Using the unnamed code with r2SCAN, a series of runs is made to locate the pressure at which the lattice parameter a of SrHfAl2O6 (R32) matches 5.256 Å to within 0.002 Å. It should be borne in mind that the workflow permits runs at 0, 1.5, 3 and 4.5 GPa alone.

Starting at 3 GPa yields 5.232 Å.

It is known that pressure usually shortens the lattice parameters. With the present value too low, the search therefore moves to 1.5 GPa, which returns 5.243 Å.

On a linear estimate from the two most recent runs, the target lies near -0.3 GPa. A run at 0 GPa, the nearest available setting, gives 5.255 Å.

This is within tolerance of the target, so the search ends here.